Out of 11 crystals of space group I-42m, the aim was to find one with a longitudinal speed of sound of 6.3 km/s, allowing 0.1 km/s. Candidates were calculated one after another with r2SCAN in VASP.

The mean nearest-neighbour distance of each candidate was already known from earlier calculations and is listed below.

| candidate | mean nearest-neighbour distance (Å) |
|---|---|
| Mg2AlCuS4 | 2.32 |
| Ga2HgTe4 | 2.68 |
| Al4SeCN2 | 2.00 |
| GaInAg2S4 | 2.38 |
| In2CdSiAs4 | 2.47 |
| BeAg2GeS4 | 2.26 |
| Cu2HgSiTe4 | 2.60 |
| In4AsP3 | 2.57 |
| In2CdSnP4 | 2.54 |
| Cu2HgSiS4 | 2.24 |
| Zr3HfO8 | 2.06 |

For crystals of space group I-42m, earlier results indicated that a larger mean nearest-neighbour distance mostly went with a lower longitudinal speed of sound. We used this to choose among the candidates.

1. Starting with In2CdSnP4, we found a longitudinal speed of sound of 4.8 km/s.
2. The last value fell short of the target, so Mg2AlCuS4, with its smaller mean nearest-neighbour distance of 2.32 Å, was calculated next, giving 6.3 km/s.

The value was close enough to 6.3 km/s, and the search stopped with this crystal.